## Screening crystals that contain germanium for a given density

To find which of 12 crystals that contain germanium has a density of 5.8 g/cm³ within 0.1 g/cm³, I calculated the candidates one by one with LDA in CP2K.

Each candidate's mean atomic mass is known in advance, as shown in the table below.

```
candidate      structure  mean atomic mass (u)
Si4GeC3             Pmm2                    28
Ni3Si2Ge            Pmm2                    51
GeSn                Imm2                    96
CaGeSnO5            C2/c                    39
Ge4Sn2Te3Se3          Cm                    96
Zn2SiGeP4            I-4                    44
VGe2SbTe5           P3m1                   106
Al2Ga2GeSb2Te         C2                    80
MgGeN2              P3m1                    31
Si4GeC3            P-43m                    28
Sc2GeTe2Se2         R-3m                    82
Ni6Si2Ge             P-6                    53
```

Among crystals that contain germanium, a higher mean atomic mass has mostly gone with a higher density in earlier results, and I chose candidates accordingly.

The first candidate is Si4GeC3 (Pmm2), whose density comes out as 3.5 g/cm³. Because this is too low, I picked Al2Ga2GeSb2Te next, with a higher mean atomic mass (80 u). The calculation yields 4.9 g/cm³. To raise the result, I turned to GeSn, which has a higher mean atomic mass of 96 u. Its result is 5.8 g/cm³. This crystal is therefore the one I was looking for.